### Finding a desired ionisation energy among films that contain silicon

This search covers 9 films that contain silicon. We seek an ionisation energy of 6.96 eV within 0.20 eV. Each candidate is calculated in turn with PW91 in SIESTA. Before these calculations, all structures had been relaxed with PBEsol.

Earlier calculations give the band gap of each candidate:

```
candidate       crystal structure                    film  band gap (eV)
SiO2(0001)                 P3_221                   7.3 Å          3.722
Al2Si2O7(001)                   –  9 Å, Al at the surface          4.853
Si4AsN3O2(110)                  –  9 Å, As at the surface          0.872
TiSiC2(11-20)              P6_3mc                   6.4 Å          0.836
ScAlSi2O7(001)                  –  9 Å, Sc at the surface          2.719
Si2N2O(110)                     –   9 Å, N at the surface          3.650
TiSiN2O(010)                   Cc                  11.6 Å          1.811
SiGeO4(001)                  P2_1                  21.1 Å          2.663
Si3GeSn2(100)               I-4m2         8.3 Å, H-capped          0.952
```

In earlier results for films that contain silicon, a higher ionisation energy mostly comes with a larger band gap. Candidates are chosen with this in mind. We start with ScAlSi2O7(001). It gives 3.10 eV. Below the target, the search moves to a larger band gap and takes Al2Si2O7(001) (4.853 eV). This gives 6.99 eV. The result is close enough to 6.96 eV, so this is the crystal looked for.